Among 8 crystals of space group R-3m, one with a formation energy of -0.25 eV/atom, to within 0.04 eV/atom, is sought. Each candidate is calculated in turn with r2SCAN in the unnamed plane-wave code. Below, each candidate is listed with its known mean atomic mass.

```
candidate,mean atomic mass (u)
Ti2Ni3S2,48.0
Nb2Co3Mo,76.4
ZrTaGe2,104.4
Al4GaN5,24.8
NiAg,83.3
MgZnSe2,61.9
Ti3Co4Cu,55.4
GaSb,95.7
```

Earlier results for crystals of space group R-3m show that those with a higher mean atomic mass mostly have a higher formation energy. This trend guided the choice of candidates.

1. First, GaSb is calculated: -0.15 eV/atom.
2. The target lies below this value, so NiAg, at a lower mean atomic mass of 83.3 u, is calculated next: 0.33 eV/atom.
3. The result for NiAg moved away from the target, against the rule of thumb. So the mean atomic mass is not all that counts, and the search goes on. With the value too high, the next candidate is Ti3Co4Cu, with a lower mean atomic mass (55.4 u). It yields -0.24 eV/atom.

This is the crystal that was looked for, and the search ends.